### Biaxial strain in the (0001) plane and the mean nearest-neighbour distance of GeSb2Te4 (R-3m)

This search looked for the biaxial strain in the (0001) plane that brought the mean nearest-neighbour distance of GeSb2Te4 (R-3m) to 2.970 Å, within 0.002 Å, using PBEsol calculations in the unnamed code. No runs were possible at settings other than -2.4, -1.2, 0, +1.2 and +2.4 %.

The first calculation was done at 0 % and gave 2.980 Å.

At this point the result was too high. It is known that stretching a crystal usually moves its atoms apart, so the search moved to -2.4 %. This gave 2.964 Å.

A linear estimate from the last two runs put the target at about -1.5 %, so the next run was at -1.2 %, the closest setting available. It gave 2.970 Å.

The target of 2.970 Å was reached at -1.2 %, with 2.970 Å, after three runs.

The table below gives the full list of runs described above, ordered as they were made.

| strain (%) | mean nearest-neighbour distance (Å) |
|---|---|
| 0 | 2.980 |
| -2.4 | 2.964 |
| -1.2 | 2.970 |